**Picking a crystal by its density of states near the Fermi level among crystals of space group Amm2 that contain oxygen**

Out of 10 crystals of space group Amm2 that contain oxygen, we want the one with a density of states near the Fermi level of 0.294 states/eV per atom, within 0.020 states/eV per atom. Candidates are calculated in turn with r2SCAN, using the unnamed plane-wave code. We already have the mean atomic mass of each candidate, shown below.

```json
[
  {"candidate": "K2TiTeO6", "mean atomic mass (u)": 35.0},
  {"candidate": "BaSrRu2O6", "mean atomic mass (u)": 52.3},
  {"candidate": "CaGeSnPb5O2", "mean atomic mass (u)": 129.9},
  {"candidate": "IrWO5", "mean atomic mass (u)": 65.2},
  {"candidate": "WMoO5", "mean atomic mass (u)": 51.4},
  {"candidate": "TiWO5", "mean atomic mass (u)": 44.5},
  {"candidate": "SrTaNb2O6", "mean atomic mass (u)": 55.0},
  {"candidate": "VWO5", "mean atomic mass (u)": 45.0},
  {"candidate": "CaMg5GeSnO2", "mean atomic mass (u)": 38.5},
  {"candidate": "CsNO", "mean atomic mass (u)": 54.3}
]
```

The choice follows a trend seen for crystals of space group Amm2 that contain oxygen. Earlier results show that a higher mean atomic mass mostly comes with a higher density of states near the Fermi level.

1. The first candidate is CsNO, and its density of states near the Fermi level comes out as 1.386 states/eV per atom.
2. Above the target, so a lower mean atomic mass is next: K2TiTeO6 with 35.0 u. Result: 0.049 states/eV per atom.
3. From the last two results, a straight line gives a mean atomic mass of about 38.5 u. Closest among the rest is CaMg5GeSnO2 at 38.5 u, which gives 0.065 states/eV per atom.
4. That is too low, so the next pick has a higher mean atomic mass: WMoO5, at 51.4 u. It gives 0.289 states/eV per atom.

That is close enough to 0.294 states/eV per atom. This crystal is the answer, and the search took four runs.